# Finding a crystal with a set density among crystals of space group P-6m2

Among 13 crystals of space group P-6m2, which reaches a density of 7.314 g/cm³ to within 0.200 g/cm³? VASP calculations with PBE, one candidate at a time, will tell.

The mean atomic mass of each candidate, known beforehand, is listed below.

\begin{tabular}{lr}
\hline
candidate & mean atomic mass (u) \\
\hline
Bi2Te2O3 & 103.02 \\
Li2W & 65.91 \\
LiB7 & 10.33 \\
Si4Se & 38.26 \\
Zn2N & 48.26 \\
GdOsS3 & 88.73 \\
CrSiS & 37.38 \\
Al3Rh2 & 57.35 \\
Zr2SeS2 & 65.11 \\
LiSi3N2 & 19.87 \\
Ga2S & 57.17 \\
MgSnN & 52.34 \\
NdAgO4 & 52.68 \\
\hline
\end{tabular}

Among crystals of space group P-6m2, a higher mean atomic mass has mostly gone with a higher density in earlier results, and the search uses this.

Starting with Li2W, the density comes out at 6.702 g/cm³. Since that is too low, GdOsS3, with a higher mean atomic mass of 88.73 u, is next. Result: 5.674 g/cm³. The result for GdOsS3 moved away from the target, against the rule of thumb, so the mean atomic mass is not all that matters. Since that is too low, Bi2Te2O3, with a higher mean atomic mass of 103.02 u, is next. Result: 7.330 g/cm³. This crystal matches the target value 7.314 g/cm³, so the search stops after three runs.